# Value of biaxial strain in the (10-10) plane giving a required density for ZnCdTeSe (R3m)

Runs with Stillinger-Weber in LAMMPS 22 Jul 2025 determine at which biaxial strain in the (10-10) plane the density of ZnCdTeSe (R3m) comes to 5.59 g/cm³, within 0.01 g/cm³. No settings other than -2.4, -1.2, 0, +1.2 and +2.4 % are available for runs.

First run at 0 %: 5.73 g/cm³.

So far the result is too high, and because stretching a crystal usually lowers its density, the search moves to +2.4 %: 5.59 g/cm³.

The result is within the tolerance, and the search stops.